Which of the 15 crystals of three elements reaches a refractive index of 2.29, within 0.05, follows from calculations with r2SCAN in the unnamed plane-wave code, run for one candidate at a time.

For each candidate, the band gap is already known from earlier calculations:

| candidate | band gap (eV) |
|---|---|
| Ba4ClF7 (Pm) | 6.72 |
| LiH2N (Fddd) | 3.82 |
| LaInO3 (R-3c) | 3.62 |
| Ti2N2O (Cmc2_1) | 2.44 |
| HfRhSb (half-Heusler) | 1.24 |
| CaTiO3 (R-3) | 4.15 |
| CsSnBr3 (Pnma) | 2.84 |
| SrZn2O3 (Immm) | 1.87 |
| Ge2Se3S (C2) | 2.12 |
| Al3InN4 (Cm) | 2.75 |
| RbPF6 (R-3) | 8.57 |
| MgHfSe3 (R-3) | 1.64 |
| NaAlO2 (R-3m) | 5.90 |
| ZnAl2Se4 (I-4) | 2.87 |
| YClO (P4/nmm) | 5.61 |

In earlier results for crystals of three elements, the refractive index is mostly lower when the band gap is larger. The candidates are chosen with this in mind.

The search starts with Ge2Se3S, whose refractive index comes out at 2.49. Since the value lies above the target, the search picks CsSnBr3, whose band gap of 2.84 eV is larger. It gives 1.95. A straight line through the last two results reaches the target at a band gap near 2.39 eV. Nearest among those left is Ti2N2O (2.44 eV), with a result of 2.35. The value is too high, so Al3InN4, with a larger band gap of 2.75 eV, comes next and gives 2.19. After four runs, the search stops with no crystal found. The results and the guiding rule give the wanted crystal a band gap between 2.44 eV and 2.75 eV, yet none of the untried candidates lies there. Ti2N2O comes closest, with 2.35.